# The biaxial strain in the (0001) plane needed for a target minimum direct gap in MoS2 (P6_3/mmc)

This search looks for the biaxial strain in the (0001) plane at which the minimum direct gap of MoS2 (P6_3/mmc) hits 1.87 eV to within 0.01 eV, using PBE+D3(BJ) as implemented in GPAW 26.7.0. Runs are possible only at -1.5, -1, -0.5 and 0 %.

We start at -1 % and get 1.80 eV.

We are below the target and do not yet know which way to move. So the next run is at 0 %, which gives 1.69 eV.

Fitting a straight line to the last two runs gives an estimate of about -1.64 %. We take -1.5 %, as close as we can get, and obtain 1.86 eV.

1.86 eV at -1.5 % meets the target of 1.87 eV, so we stop here after three runs.

For reference, here are all the runs from this entry, in the order they were done.

```
strain (%)  minimum direct gap (eV)
-1                             1.80
0                              1.69
-1.5                           1.86
```